### Picking one of the crystals of space group P2_1 by its Debye temperature

We search 10 crystals of space group P2_1 for a Debye temperature of 492.9 K, allowing 20.0 K either way. One candidate at a time, the Debye temperature is calculated with MACE-MPA-0+D3(BJ) in MACE 0.3.16. Here are the values of volume per atom for the candidates, known from earlier calculations.

```
candidate  volume per atom (Å³)
Cd3Te3O10                14.804
SiGeSn2O8                10.444
CaLiSiHO4                10.815
NiRuSi2                  11.764
Cd3S3O10                 13.654
Hf2AsClO2                15.665
CoIrSi2                  11.794
Hf2AsBrO2                16.162
YNbO4                    12.226
YAlGaN3                  12.733
```

When choosing among crystals of space group P2_1, it helps that a larger volume per atom has mostly gone with a lower Debye temperature in earlier results for such crystals. We let this guide the search.

Our first calculation is for Hf2AsClO2, with a result of 301.8 K. We are too low, which points to a crystal with a smaller volume per atom. With 13.654 Å³, Cd3S3O10 fits, and it gives 264.8 K. With Cd3S3O10 we ended up further from the target, contrary to the rule of thumb. Clearly volume per atom does not decide everything, and we continue. We are too low, which points to a crystal with a smaller volume per atom. With 10.815 Å³, CaLiSiHO4 fits, and it gives 655.4 K. From a straight line through the previous two results, the target should sit at a volume per atom near 11.996 Å³. The best match left is CoIrSi2, whose volume per atom is 11.794 Å³, and it gives 496.8 K. That makes this crystal the one we wanted, and the search is done.